### Finding the pressure that gives NbSiC2 (P6_3mc) a target change in volume per atom

Using PBE in Quantum ESPRESSO 7.5, the pressure was adjusted from run to run to bring the change in volume per atom of NbSiC2 (P6_3mc) to -7.156 %, within 0.300 %. The available settings are limited to 4, 8, 12 and 16 GPa.

Run 1 is at 4 GPa and gives -2.015 %. The first run used a setting at one end of the available range, and its value was too high. Only settings on one side therefore remain, and the next is 12 GPa, which gives -5.492 %. The last two runs, joined by a straight line, point to about 15.8 GPa. Taking the nearest available setting, 16 GPa, gives -7.030 %. The result falls within the tolerance, which completes the search.